**Matching a set minimum direct gap within crystals that contain bismuth**

Using LDA in the unnamed code, the minimum direct gap is calculated candidate by candidate until one of the 13 crystals that contain bismuth comes within 0.09 eV of 2.57 eV.

The mean atomic mass is already known for every candidate and is listed below.

```
candidate           mean atomic mass (u)
LaBiSe2O (P4/nmm)                    104
Ca2TaBiO6 (I4/m)                      57
CaBiAsO6 (P312)                       47
BiPS4 (I-4)                           61
Bi2S3 (R-3)                          103
LuAl2BiO6 (P4/mmm)                    53
SrBiClO2 (Cmcm)                       73
Bi2SeO2 (I4/mmm)                     106
Sr2TaBiO6 (I4/m)                      66
Ba2TaBiO6 (I4/m)                      76
WBi2O6 (Aea2)                         78
LaBiTe2O (P4/nmm)                    124
BaBiAsO6 (P312)                       57
```

Earlier results for crystals that contain bismuth show that those with a higher mean atomic mass mostly have a smaller minimum direct gap. This guides the choice of candidates.

Starting with LaBiTe2O, the calculation gives 0.73 eV.

Too low. The search turns to SrBiClO2, whose mean atomic mass of 73 u is lower, and finds 3.55 eV.

Since the value is above the target, a candidate with a higher mean atomic mass is chosen: Bi2S3, at 103 u. Its result is 0.92 eV.

Drawing a straight line through the last two points, the target lies near a mean atomic mass of 84 u. The closest candidate left is WBi2O6, at 78 u, with a result of 1.72 eV.

That is too low, so a crystal with a lower mean atomic mass comes next: Ba2TaBiO6, with 76 u. It gives 2.57 eV.

That makes it the crystal sought, and the search stops after five runs.